Our aim is to tune the biaxial strain in the (010) plane until the strain normal to the plane of ZrCu (Cm) equals -1.7 % within 0.4 %, with every step computed using MACE-MPA-0 in MACE 0.3.16. For this question we are restricted to runs at -3, -1.5, +1.5 and +3 %.

Starting at -1.5 %, we obtain 1.8 %. The result up to this point is too high. It is known that a crystal that is stretched in a plane usually gets thinner across it, so the setting has to be shifted accordingly, and with +1.5 % the calculation gives -1.9 %.

Since this is within the tolerance, no further runs are needed, and the search ends after two runs. By interpolating between the results, we estimate that -1.7 % exactly would correspond to about +1.34 %.